Among 9 films with (010) faces, we looked for an electron affinity of 2.3 eV, within 0.1 eV. The electron affinity was computed with HSE06@PBE in GPAW 26.7.0 for one candidate at a time. All structures were first relaxed with r2SCAN. The table below lists the band gap of each candidate from earlier calculations.

```
candidate,crystal structure,film,band gap (eV)
LaTaO4(010),P2/c,11.3 Å,6.0
AlGaAsP(010),Cm,17.7 Å,1.7
MgSiN2(010),Pna2_1,6.5 Å,4.0
AlB3P2N2(010),Cm,4.6 Å,1.3
BaCSNCl(010),P2_1/m,4.6 Å,5.4
Au2O3(010),Fdd2,9.6 Å,1.2
Cd4TeSeS2(010),Cm,6.4 Å,2.5
MgZn2Se3(010),Imm2,6.1 Å,3.2
Ta2O5(010),Pmmn,19.5 Å,2.9
```

We guided the choice by a trend seen in earlier results for films with (010) faces. Those with a larger band gap mostly show a smaller electron affinity. The first candidate is BaCSNCl(010). Its electron affinity is 1.8 eV. To raise the result, we chose MgSiN2(010), whose band gap is smaller (4.0 eV). This gives 2.3 eV. It is therefore the crystal we were looking for. The search took two runs.